This entry records the search for a crystal, among 10 crystals that contain zinc, with a minimum direct gap of 2.343 eV, within 0.200 eV. The minimum direct gap is calculated with rSCAN in Quantum ESPRESSO, one candidate at a time. The structural parameters on which these values rest were obtained in an earlier relaxation with PBEsol. The table below gives the known mean atomic mass for every candidate.

```
candidate                 mean atomic mass (u)
Zn4CdS5 (I-4m2)                          53.42
ZnCdO2 (P3m1)                            52.45
MgZnW2O8 (P2)                            48.78
MgZn2CdS4 (Pm)                           49.46
MgZnO2 (R-3m)                            30.42
Rb2BaZnF6 (P4/mmm)                       48.76
CdZnS2 (P-4m2)                           60.48
KZnF3 (cubic perovskite)                 32.29
ZnS (zinc blende)                        48.72
Rb2CaZnF6 (P4/mmm)                       39.04
```

The search is guided by earlier results for crystals that contain zinc: in these, a higher mean atomic mass is mostly accompanied by a smaller minimum direct gap. CdZnS2 is taken as the starting candidate, and its minimum direct gap is found to be 1.873 eV. This lies below the target. With its lower mean atomic mass of 53.42 u, Zn4CdS5 is calculated next and gives 2.273 eV. The deviation from the target is within the tolerance, which identifies this crystal as the one sought.